Which pressure brings the density of BeSe (zinc blende) to 4.43 g/cm³, within 0.02 g/cm³? GFN1-xTB calculations in tblite are made at several settings to find out. Runs are available only at 0, 3, 6 and 12 GPa.

The search starts at 0 GPa, which gives 4.29 g/cm³.

It is known that pressure raises the density. The value so far being too low, 3 GPa was chosen next and gave 4.43 g/cm³. This meets the target of 4.43 g/cm³ within the tolerance, and the search stops after two runs.